The aim here is to find the biaxial strain in the (001) plane at which the volume per atom of AlInCu2O4 (P2/m) reaches 12.123 Å³, within 0.020 Å³. Calculations with MACE-MPA-0 in MACE 0.3.16 provide the answer. Runs are available at -2.4, -1.6, -0.8 and 0 % and at no other settings.

Starting at -2.4 %, the calculation returns 11.831 Å³. So far the result is too low. Physics offers a guide here: stretching a crystal usually gives it more volume. Following that hint, the next run uses -0.8 % and yields 12.124 Å³.

That falls inside the tolerance, which brings the search to a close. Between the runs, the value would hit exactly 12.123 Å³ at about -0.805 %.